## Finding the share of Nb replaced by Mo at which NbN (WC type) attains a chosen lattice parameter a

This section concerns the share of Nb replaced by Mo needed for the lattice parameter a of NbN (WC type) to reach 2.948 Å, within a tolerance of 0.001 Å. I ran r2SCAN calculations in the unnamed code at successive settings. Calculations can be carried out only at the following settings: 0, 5.56, 12.5 and 25 %.

My first run used 25 % and gave a value of 2.935 Å. My first run, at an end of the range of settings, fell short of the target. With every remaining setting on one side of it, I continued with 5.56 % and obtained 2.948 Å. The result agrees with the target within the tolerance, and the search was complete after two runs.